For Sr2CaRuO6 (I4/m), the biaxial strain in the (001) plane is sought at which the density equals 5.19 g/cm³ to within 0.01 g/cm³. The runs are done with HSE06 in the unnamed code. Runs are available only at -2.4, -1.6, -0.8 and 0 %.

The first run, at 0 %, gives 5.08 g/cm³.
So far the value was too low. The next setting, -0.8 %, lies on the side indicated by the fact that stretching a crystal usually lowers its density. Its result was 5.14 g/cm³.
A linear estimate points to roughly -1.47 %, so the next run is at the nearest setting, -1.6 %. It gives 5.19 g/cm³.
This is within the tolerance. The search ends after three runs.